Looking through crystals that contain iron for a set maximum atomic spin moment

Here are 8 crystals that contain iron. We want one whose maximum atomic spin moment comes to 3.6 μB, within 0.1 μB. Candidates are calculated one after another with BLYP in VASP 6.6.1. A separate method, PBE, was used to relax the structures first. For each candidate, the density of states near the Fermi level comes from earlier calculations. They are listed below.

<table>
<tr><th>candidate</th><th>structure</th><th>DOS within 0.2 eV of the Fermi level (states/eV per atom)</th></tr>
<tr><td>Fe2Co2Ni</td><td>R3m</td><td>1.01</td></tr>
<tr><td>FeNi3</td><td>I4/mmm</td><td>1.01</td></tr>
<tr><td>FeNiPdPt</td><td>Pmmm</td><td>0.96</td></tr>
<tr><td>Fe4Co3Ni</td><td>Im-3m</td><td>1.12</td></tr>
<tr><td>FeSnBi2O6</td><td>Cm</td><td>0.18</td></tr>
<tr><td>AlFe</td><td>CsCl type</td><td>1.12</td></tr>
<tr><td>FeNi3</td><td>Cu3Au type</td><td>0.81</td></tr>
<tr><td>FeNi3</td><td>Pmmn</td><td>0.90</td></tr>
</table>

Past calculations on crystals that contain iron point to a trend. A higher density of states near the Fermi level mostly comes with a smaller maximum atomic spin moment. This guides the choice of candidates. The first candidate is Fe2Co2Ni. Its maximum atomic spin moment comes out at 2.5 μB. The result is too low. The next pick is FeNi3 (Cu3Au type), with a lower density of states near the Fermi level of 0.81 states/eV per atom. It returns 2.8 μB. Drawing a straight line through the last two results suggests a density of states near the Fermi level of about 0.28 states/eV per atom. Next is FeSnBi2O6, which comes nearest with 0.18 states/eV per atom. It returns 3.6 μB. This crystal matches 3.6 μB closely enough. The search is over.